# C (diamond): adjusting share of C replaced by Ge to reach a given volume per atom

Target: a volume per atom of 23.89 Å³ for C (diamond), to within 0.90 Å³, by varying the share of C replaced by Ge. Calculations were done with PBE in the unnamed code. Calculations can only be run at the following settings: 0, 25, 62.5, 87.5 and 100 %.

A first calculation at 62.5 % yields 14.80 Å³. The value lies below the target, so a second point at 100 % was calculated to fix the direction. It gives 23.91 Å³. That is within the tolerance of the target, so the search stops here.